### The density of crystals of space group P4mm that contain oxygen and how to select by it

The task is to pick from 12 crystals of space group P4mm that contain oxygen the one whose density comes within 0.200 g/cm³ of 7.261 g/cm³. Calculations with PET-OMat-S in UPET 0.3.1 are run for one candidate at a time.

The table below gives the mean atomic mass of each candidate, which is known in advance.

| candidate | mean atomic mass (u) |
|---|---|
| FeBiSO2 | 65.8 |
| SrHfO3 | 62.8 |
| CoBiO3 | 63.2 |
| W3MoO12 | 52.5 |
| SrZrO3 | 45.4 |
| PbTiO3 | 60.6 |
| ZrSnPb2O6 | 72.0 |
| SrTiO3 | 36.7 |
| KVSO2 | 30.8 |
| Ba2SrTi3O9 | 43.3 |
| KTaSO2 | 56.8 |
| KSbSO2 | 45.0 |

Earlier results give a useful hint here. For crystals of space group P4mm that contain oxygen, a higher mean atomic mass mostly goes together with a higher density, so we can use the mean atomic mass of each candidate to guide the choice.

1. Beginning with CoBiO3, we find 9.014 g/cm³.
2. The value lies above the target, so the next candidate should have a lower mean atomic mass. We take W3MoO12, with 52.5 u, and obtain 6.085 g/cm³.
3. If the last two results are joined by a straight line, the target falls at a mean atomic mass of about 56.8 u. The remaining candidate closest to this is KTaSO2, with 56.8 u, and we find 4.989 g/cm³.
4. The step to KTaSO2 went against the rule of thumb and away from the target. The mean atomic mass alone does not settle the matter, so we go on. We are below the target and therefore move to a higher mean atomic mass. For SrHfO3, at 62.8 u, we find 7.359 g/cm³.

With this result the search ends, since the crystal matches the target of 7.261 g/cm³.